# Finding the biaxial strain in the (001) plane that gives Rb2S (antifluorite) its wanted mean nearest-neighbour distance

The task: find the biaxial strain in the (001) plane that gives Rb2S (antifluorite) a mean nearest-neighbour distance of 3.2787 Å, within 0.0020 Å. We use PBEsol in SIESTA. The available runs use -3, -2, -1 and 0 %, and nothing lies in between.

Starting at -2 %, we find 3.2920 Å. The current result is too high. Since stretching a crystal usually moves its atoms apart, the next run moves to -3 %, which gives 3.2778 Å. This meets the target of 3.2787 Å within the tolerance, after two runs in total.